For RuMo4 (I4/mmm), the pressure giving a lattice parameter a of 2.695 Å within 0.001 Å is located with PBE calculations in VASP 6.6.1. Runs exist for 0, 1.5, 3 and 4.5 GPa and for no other setting.

A first run at 0 GPa gives 2.709 Å.

The current value is too high, and pressure usually shortens the lattice parameters. Accordingly, 3 GPa is tried next and yields 2.700 Å.

From a straight line through the last two results, the target lies at about 4.7 GPa. We run at 4.5 GPa, the nearest setting available, and obtain 2.695 Å.

This lies within tolerance, so the search stops after three runs.